# Finding the strain along [001] under uniaxial stress at which ZnCd3S4 (Cm) reaches a target band gap

Question: what strain along [001] under uniaxial stress gives ZnCd3S4 (Cm) a band gap of 1.426 eV, within 0.004 eV? The runs below use PBE+D3(BJ) as implemented in SIESTA. The settings I can compute are limited to 0, +1, +2 and +3 %.

The first run, at 0 %, gives 1.450 eV.

My first run used the setting at one end of the range, and its result came out too high. That leaves only settings on one side, so I ran +2 % next, which gives 1.399 eV.

A straight line through the last two runs reaches the target at about +0.9 %. The nearest available setting is +1 %, which gives 1.425 eV.

That is within the tolerance, so the search ends here.